### Determination of the thickness of a film with (11-20) faces at which Be2Cd2TeS3 (P3m1) attains a specified electron affinity

For Be2Cd2TeS3 (P3m1), the thickness of a film with (11-20) faces is to be found at which the electron affinity equals 3.780 eV within 0.010 eV. Runs are made with PBEsol in GPAW. Structural relaxation was carried out in advance with PBE. Calculations are available only at the settings 3.9, 5.9, 7.8 and 9.8 Å.

The initial run is carried out at 3.9 Å and gives 3.065 eV.

At the outermost setting used in the first run, the value came out too low, which leaves only the settings on one side. Of these, 7.8 Å is taken next and gives 3.747 eV.

Since the target was approached but not reached, the search is continued to 9.8 Å, where 3.778 eV is obtained.

Agreement with the target within the tolerance is reached, and the search is closed, three runs having been made.